## SiGe9 (R3m): density controlled by biaxial strain in the (0001) plane

We look for the biaxial strain in the (0001) plane that brings the density of SiGe9 (R3m) to 5.23 g/cm³, within 0.01 g/cm³, using PBEsol calculations in the unnamed code. Runs are possible only at the following settings: -3.6, -2.4, -1.2 and 0 %.

The first run, at 0 %, gives 5.03 g/cm³. The result so far is too low. As stretching a crystal usually lowers its density, the search moves to -2.4 %, which yields 5.23 g/cm³. That is within the tolerance. The search stops here, after two runs.